Among 11 crystals that contain tin, we want the one whose minimum direct gap lies within 0.10 eV of 2.04 eV. We calculate the minimum direct gap for one candidate at a time with HSE06@PBE, using GPAW. Structural relaxation was done separately, with PBE, ahead of the calculations reported here.

The table below gives the known mean atomic mass of each candidate.

```
candidate           mean atomic mass (u)
GeSnO3 (Amm2)                       47.9
SrSnO3 (Cmcm)                       50.9
SnPbO2 (R3m)                        89.5
HfSn3O8 (Pmm2)                      55.2
SiGe4SnN8 (C2/m)                    39.2
Ca2ZrSnO6 (P4/mmm)                  38.6
CdSn5O6 (Cm)                        66.8
GeSn2Te3 (P-3m1)                   115.5
CsSnPbBr5 (Fmmm)                   107.3
CsSnI2Cl (P4/mmm)                  108.2
Si4GeSn (Imm2)                      50.6
```

For crystals that contain tin, previous results indicate that the minimum direct gap mostly falls as the mean atomic mass rises: a higher mean atomic mass tends to mean a smaller minimum direct gap. The choice of candidate follows this trend.

Run 1: HfSn3O8, giving 2.97 eV.

Since the value is too high, the next choice is CdSn5O6, whose mean atomic mass of 66.8 u is higher. It yields 2.02 eV.

That result is within the tolerance, so this crystal is the one sought.